This page records a search among 15 crystals that contain sulfur for a lattice thermal conductivity at 300 K of 3.3 W/(m K) (tolerance 0.7 W/(m K)). Calculations were done one by one with PET-OMat-S in UPET. For each candidate, the Debye temperature from earlier calculations is as follows.

```
candidate      structure  elastic Debye temperature (K)
LiScS2              R-3m                          452.5
Li2S        antifluorite                          587.0
Zn3TeSeS            Imm2                          263.6
BaS            rock salt                          246.3
CdHg2S3             Imm2                          185.2
MgCdSeS             P3m1                          232.3
MgZn2SeS2           P3m1                          306.1
CuInS2             I-42d                          276.5
Zn5HgSe2S4          P3m1                          275.8
Zn5TeSeS3            R3m                          286.5
LiIrS2             P-3m1                          314.0
ZnBeS2            P6_3mc                          469.1
FeSeS               P2/m                          540.9
Cd5TeSeS3            R3m                          192.3
Mg2ZnCdS4           P3m1                          298.6
```

Earlier results for crystals that contain sulfur show that those with a higher Debye temperature mostly have a higher lattice thermal conductivity at 300 K. I used this to guide the choice. I began with MgCdSeS and got 9.6 W/(m K). Above the target, so I went to a lower Debye temperature. CdHg2S3 (185.2 K) gives 1.3 W/(m K). Drawing a straight line through the last two results points to a Debye temperature near 196.5 K. I ran Cd5TeSeS3, with 192.3 K, and got 3.1 W/(m K). This crystal is the match, and the search is finished after three runs.